## Cu2SnS3 (Cc): mean nearest-neighbour distance controlled by biaxial strain in the (001) plane

The target is a mean nearest-neighbour distance of 2.2596 Å for Cu2SnS3 (Cc), to within 0.0020 Å. The setting varied is biaxial strain in the (001) plane, and each run uses LDA in CP2K 2026.2. Of all possible settings, only -2, -1, 0, +1 and +2 % are covered by calculations.

The first run, at 0 %, gives 2.2734 Å.

The value so far is too high. Since stretching a crystal usually moves its atoms apart, the next setting is −2 %, on the side this points to. It gives 2.2558 Å.

The runs at −2 % and 0 % enclose the target. The next one, at −1 %, returns 2.2643 Å.

No setting meets the target. Neighbouring settings −2 % and −1 % give results on either side of 2.2596 Å, both outside the tolerance. Of the two, −2 % comes closest with 2.2558 Å, and a linear interpolation places the target at about −1.6 %.